Using UPET 0.3.1 and PET-OMAD-S, we sought the strain along [010] under uniaxial stress at which the volume per atom of Al2Ga2InAs5 (Cm) comes to 23.82 Å³, with a tolerance of 0.02 Å³. Runs are available only at -2, -1, 0, +1 and +2 %.

At -2 %, the starting value is 23.57 Å³. So far the result is too low, and stretching a crystal usually gives it more volume. The search therefore moves to -1 %, with 23.69 Å³. A straight line through the last two runs reaches the target near +0.1 %. The nearest available setting, 0 %, gives 23.81 Å³. The target, 23.82 Å³, is met within tolerance, and the search ends.